SrTaO3 (cubic perovskite): the biaxial strain in the (110) plane needed for a target density

For SrTaO3 (cubic perovskite), the biaxial strain in the (110) plane is sought that brings the density to 7.684 g/cm³, within 0.020 g/cm³, using HSE06 calculations in the unnamed plane-wave code. The accessible settings are limited to 0, +1.5, +3 and +4.5 %.

The search starts at 0 %, which gives 8.067 g/cm³. It is known that stretching a crystal usually lowers its density. The value so far is too high, so the search continues with +3 %, which yields 7.806 g/cm³. By a linear estimate the target lies at about +4.4 %. The run at +4.5 %, the nearest setting, gives 7.678 g/cm³. The result lies close enough to 7.684 g/cm³, within the tolerance, and the search is complete.